Exercise: finding a wanted density among crystals of space group I4/mmm

Exercise: search 12 crystals of space group I4/mmm for a density of 5.095 g/cm³. The tolerance is 0.200 g/cm³. We calculate one candidate at a time with PBE in Quantum ESPRESSO.

The following table lists the mean atomic mass of each candidate, which is known beforehand.

\begin{tabular}{lr}
\hline
candidate & mean atomic mass (u) \\
\hline
FeNi3 & 58 \\
Zr2Au & 126 \\
Sc2GaInN4 & 41 \\
ZrHf3N4 & 85 \\
Ba2SrCaZr4O12 & 48 \\
Y2ScAlN4 & 38 \\
La2Sb & 133 \\
BaFe2As2 & 80 \\
SrCaCr2O4 & 37 \\
Ca2Cu6P5 & 47 \\
CaN2 & 23 \\
Pb5Te4S & 158 \\
\hline
\end{tabular}

Among crystals of space group I4/mmm, a higher mean atomic mass mostly goes with a higher density. This is known from earlier results. It helps us choose the next candidate. The first candidate is ZrHf3N4. Its density comes out as 11.991 g/cm³. This is too high. So we choose a crystal with a lower mean atomic mass: CaN2, with 23 u. It gives 2.903 g/cm³. We draw a straight line through the last two results. It reaches the target near a mean atomic mass of 38 u. The closest candidate left is Y2ScAlN4 (38 u), which gives 4.980 g/cm³. This is within the tolerance. So this crystal is the one we were looking for.